### Picking one of the crystals that contain tellurium by its shear modulus

Among 9 crystals that contain tellurium, we look for a shear modulus of 16.51 GPa. Anything within 0.50 GPa will do. The shear modulus comes from PET-MAD-S 1.6 calculations in UPET, done for one candidate after another.

Each candidate's volume per atom is known from earlier calculations. The table lists them.

```json
[
  {"candidate": "Cd2Cu4Si2Te7Se", "structure": "P1", "volume per atom (Å³)": 27.645},
  {"candidate": "Cd6Te5S", "structure": "P-4m2", "volume per atom (Å³)": 33.392},
  {"candidate": "Zn2Cd3HgTe6", "structure": "P1", "volume per atom (Å³)": 32.824},
  {"candidate": "Cd4HgTe4S", "structure": "Imm2", "volume per atom (Å³)": 33.147},
  {"candidate": "Mg2Cd4Te5Se", "structure": "Pmm2", "volume per atom (Å³)": 33.587},
  {"candidate": "GaAgTeSe", "structure": "P3m1", "volume per atom (Å³)": 28.282},
  {"candidate": "CaSnTe2", "structure": "P4/mmm", "volume per atom (Å³)": 32.358},
  {"candidate": "Cu2GeTe3", "structure": "Imm2", "volume per atom (Å³)": 26.878},
  {"candidate": "Pd4Bi4Te3Se", "structure": "R3", "volume per atom (Å³)": 24.851}
]
```

We can use a trend seen in crystals that contain tellurium. Those with a larger volume per atom mostly have a lower shear modulus.

Candidate one is CaSnTe2, with a result of 24.58 GPa.

Too high, so the next pick has a larger volume per atom. That is Mg2Cd4Te5Se, at 33.587 Å³, and it comes out at 12.23 GPa.

A linear estimate gives a volume per atom of about 33.161 Å³. We choose Cd4HgTe4S, whose volume per atom of 33.147 Å³ is the closest remaining. The calculation gives 12.91 GPa.

Since the value is too low, a crystal with a smaller volume per atom is chosen next. This is Zn2Cd3HgTe6, with 32.824 Å³, and it gives 16.40 GPa.

That is our crystal. In total we made four runs.